## A target Young's modulus among crystals of space group Pmm2

This section looks for a crystal among 9 crystals of space group Pmm2 whose Young's modulus is 36.65 GPa, give or take 2.00 GPa. Candidates are calculated one by one with LDA in SIESTA 5.4.2. For reference, the following table lists the formation energy of each candidate, taken from earlier calculations.

| candidate | formation energy (eV/atom) |
|---|---|
| AlGaPN | -0.6952 |
| Mg3CdTe3Se | -0.7675 |
| Mg3CdTe2SeS | -0.9218 |
| Mg3AsP | -0.5609 |
| AlGaBiP | -0.1065 |
| AlGaSbP | -0.2503 |
| WMo3Te8 | -0.2000 |
| Mg2ZnHgTe3S | -0.6170 |
| CuAg2Sn | 0.0486 |

Earlier results for crystals of space group Pmm2 show that those with a higher formation energy mostly have a higher Young's modulus, which helps guide the choice here.

We begin with Mg3AsP, whose Young's modulus comes out as 73.55 GPa. With the result above the target, we try Mg3CdTe2SeS, whose formation energy of -0.9218 eV/atom is lower. Its result is 38.00 GPa. It therefore matches the target of 36.65 GPa, and the search is complete.